Of 10 crystals of three elements, one is sought whose minimum direct gap is 1.804 eV, within 0.090 eV. Runs use r2SCAN in VASP, one candidate after another. Crystal structures were relaxed with PBE before these calculations. Known in advance for every candidate is its mean atomic mass, given here.

\begin{tabular}{lr}
\hline
candidate & mean atomic mass (u) \\
\hline
Al2InN3 (Immm) & 35.13 \\
TiGe3O8 (C2/m) & 32.81 \\
TiBi2S6 (Fdd2) & 73.13 \\
LaLuSe3 (P2\_1/m) & 110.16 \\
Si5Ge8Sn3 (Pmm2) & 67.35 \\
GaAl3N4 (P3m1) & 25.84 \\
Mg3Br4F2 (I4/mmm) & 47.84 \\
Hf2GeN4 (P2\_1/m) & 69.38 \\
K2PdCl6 (Fm-3m) & 44.15 \\
Sc2AlN3 (I-4m2) & 26.49 \\
\hline
\end{tabular}

For crystals of three elements, earlier results link a higher mean atomic mass with a smaller minimum direct gap in most cases. That trend steers the choice of candidate.

The search starts with Al2InN3, whose minimum direct gap comes out at 3.053 eV. Since the value is too high, Hf2GeN4 is chosen for its higher mean atomic mass of 69.38 u. Its result is 1.828 eV. This is the crystal that was looked for, so the search ends here.